Finding the share of Al replaced by Ga that gives Al4SbAs3 (Pmm2) the wanted density

To find the share of Al replaced by Ga for which the density of Al4SbAs3 (Pmm2) equals 5.4 g/cm³ within 0.1 g/cm³, we run a series of r2SCAN calculations in VASP 6.6.1. Runs are only possible at the following settings: 0, 25, 50, 75 and 100 %.

The first run, at 75 %, gives 5.0 g/cm³. Since the result is too low and the direction is not yet known, a second run at 100 % is needed. It yields 5.4 g/cm³. That is within the tolerance, so the search stops here.